Tuning the volume per atom of BeSe (zinc blende) by pressure

Find the pressure at which BeSe (zinc blende) has a volume per atom of 16.683 Å³, within 0.100 Å³. The runs use PET-OMat-S in UPET 0.3.1. Runs are possible only at 0, 3, 6 and 12 GPa.

The first run, at 12 GPa, gives 15.319 Å³. Because pressure lowers the volume per atom, a result that is too low calls for 6 GPa next. It gives 16.192 Å³.

Drawing a straight line through the last two points puts the target near 2.6 GPa. We run the nearest setting, 3 GPa, and get 16.730 Å³. The result meets the target 16.683 Å³ within the tolerance, so no further run is needed.